**Searching crystals of space group F-43m for a target mean nearest-neighbour distance**

LDA calculations in SIESTA 5.4.2, one candidate at a time, are used to find which of 10 crystals of space group F-43m has a mean nearest-neighbour distance of 2.6772 Å to within 0.0070 Å. Candidates with their known mean atomic mass:

| candidate | mean atomic mass (u) |
|---|---|
| TiCu4Pt | 82.86 |
| Li2CuSn | 49.03 |
| HfAlIrRu | 124.69 |
| HfInIrRu | 146.65 |
| InCoCuAu | 108.57 |
| Li2ZnGe | 37.97 |
| Li2AlPt | 58.99 |
| Cu2AuSb | 111.46 |
| CsRbInCuCl6 | 60.94 |
| LiMgAuSn | 86.73 |

For crystals of space group F-43m, earlier results link mean atomic mass and mean nearest-neighbour distance: where the mean atomic mass is higher, the mean nearest-neighbour distance is mostly larger as well. This sets the order of the search.

1. Starting with InCoCuAu: 2.6451 Å.
2. Below target. Next is HfAlIrRu, with a higher mean atomic mass of 124.69 u: 2.6753 Å.

This crystal is the one that was looked for, and the search ends.